Searching phosphorus-doped crystals for a target change in volume per atom

Among 12 phosphorus-doped crystals, the search looks for a change in volume per atom of 1.99 %, within 0.20 %. Each candidate receives its own calculation with PBEsol in the unnamed plane-wave code.

Earlier calculations provide the distance to the site's neighbours of every candidate. The table shows these values.

```
candidate,crystal structure,defect,mean distance to neighbours (Å)
CaTiO3,Pnma,"P-doped, cell of 40 atoms",2.285
NbMnC,Pnc2,"P-doped, cell of 24 atoms",2.302
BeO,wurtzite,"P-doped, cell of 72 atoms",1.976
Hf2Ti4C3N3,Cm,"P-doped, cell of 24 atoms",2.317
Pd4S,P-42_1c,"P-doped, cell of 40 atoms",2.372
NbSi4C5,Imm2,"P-doped, cell of 50 atoms",2.205
TaCr3CN3,P3m1,"P-doped, cell of 32 atoms",2.286
Si7Ge,Pmm2,"P-doped, cell of 32 atoms",2.332
MgZnSe2,R-3m,"P-doped, cell of 52 atoms",2.575
Zr5Al2C3,R-3m,"P-doped, cell of 30 atoms",2.450
YGaO3,P6_3cm,"P-doped, cell of 30 atoms",2.160
SiGeO4,P2_1,"P-doped, cell of 24 atoms",2.246
```

Earlier results for phosphorus-doped crystals show that those with a larger distance to the site's neighbours mostly have a smaller change in volume per atom. This guides the choice of candidates.

The first result, for P-doped YGaO3, is 4.15 %. The value is too high, so P-doped NbMnC, with a larger distance to the site's neighbours of 2.302 Å, comes next and gives 4.68 %. P-doped NbMnC moves the result away from the target, which shows that the distance to the site's neighbours alone does not decide the outcome. Since the value lies above the target, the search picks P-doped Zr5Al2C3, whose distance to the site's neighbours of 2.450 Å is larger. It gives 1.95 %. This matches the target of 1.99 %, and the search ends after three runs.